Target lattice parameter a within crystals with the Heusler structure

Goal: find which of 12 crystals with the Heusler structure has a lattice parameter a of 6.3918 Å, within 0.0300 Å. We calculate the lattice parameter a one candidate at a time with HISS in the unnamed plane-wave code.

The mean atomic mass of each candidate is already known:

```
candidate  mean atomic mass (u)
Al2CoIr                    76.3
ZrAlNi2                    58.9
TiTaW2                    149.1
VAlNi2                     48.8
Al2PtIr                   110.3
HfAlNi2                    80.7
TaNbW2                    160.4
Al2RhIr                    87.3
TaW2Mo                    161.1
MnAlCu2                    52.3
FeCo2Ge                    61.6
Al2CuIr                    77.4
```

Earlier work on crystals with the Heusler structure suggests a rule of thumb: where the mean atomic mass is higher, the lattice parameter a is mostly larger too. We follow it here.

The first run is Al2CuIr, giving 5.9624 Å.

Too low, so we chose TiTaW2, with a higher mean atomic mass of 149.1 u. It gives 6.3823 Å.

So this crystal is the one the search was after. Done after two runs.